# Screening crystals of space group Cmmm that contain oxygen for a given mean nearest-neighbour distance

Among 10 crystals of space group Cmmm that contain oxygen, which reaches a mean nearest-neighbour distance of 2.1430 Å to within 0.0400 Å? Calculations with CP2K at the PBE level, one crystal at a time, decide it.

Each candidate with its known mean atomic mass:

```
candidate,mean atomic mass (u)
SiGe3O8,31.16
Sr2I2O,89.01
ZrTeO4,47.14
TaSbO4,61.12
TiGeO4,30.75
Sr2Cl2O,52.43
W2MoS3O6,54.65
Y2ScTaO7,46.88
Si3PbO8,34.95
Ti2SnO,57.61
```

Following earlier results for crystals of space group Cmmm that contain oxygen, in which a higher mean atomic mass mostly came with a larger mean nearest-neighbour distance, the choice is made accordingly.

Starting with Sr2I2O, the mean nearest-neighbour distance comes out as 2.9141 Å. Since the value is too high, we pick Sr2Cl2O with its lower mean atomic mass (52.43 u) and obtain 2.7293 Å. Too high. Next is TiGeO4, with the lower mean atomic mass of 30.75 u, giving 1.9335 Å. The last two results, joined by a straight line, suggest a mean atomic mass of roughly 36.46 u. The remaining candidate nearest to it, Si3PbO8 at 34.95 u, yields 1.8345 Å. Contrary to the rule of thumb, Si3PbO8 moved the result away from the target. The mean atomic mass alone does not decide, and the search continues. Since the value is too low, we pick ZrTeO4 with its higher mean atomic mass (47.14 u) and obtain 2.1428 Å. That is within tolerance. This crystal is the one looked for, and the search ends.